Our goal is a mean nearest-neighbour distance of 1.9236 Å for ZrTiGe2O6 (I4mm), within 0.0010 Å, and the setting we can change is the pressure. We find it by running PBEsol calculations in the unnamed code. Only the following settings are open to us for calculations: 0, 5, 10 and 15 GPa. Any answer must come from one of these.

The search starts at 0 GPa, where the result is 1.9449 Å. Let us use what we know from physics. The current value is too high, and pressure usually brings the atoms closer together. That points us toward 5 GPa, and the calculation gives 1.9411 Å. The last step went the right way but not far enough, so the next run is at 10 GPa, further on. It gives 1.9332 Å. The last two runs define a straight line, and that line reaches the target near 16.1 GPa. The closest setting on offer is 15 GPa. It gives 1.9237 Å. This is within the tolerance, so we stop. In total the search needed four runs.